At what strain along [010] under uniaxial stress does the mean nearest-neighbour distance of Zr2Ti3 (Cm) reach 2.9517 Å, within 0.0006 Å? Calculations with EAM in LAMMPS 22 Jul 2025 were used to find out. Calculations are available only at the following settings: -0.5, 0, +0.5 and +1 %.

At 0 %, the starting point, the result is 2.9505 Å. That is too low, and one run alone does not show which way to move, so a second run was made at +1 %. It gives 2.9401 Å. Since the value moved away from the target, the next run was made at -0.5 %, on the other side. The result is 2.9534 Å. No setting reaches the target within the tolerance. The target of 2.9517 Å lies between the results for -0.5 % and 0 %, which are neighbours, but neither is close enough. The nearer one is 0 %, with 2.9505 Å. A straight line between the two results would hit the target at about -0.21 %.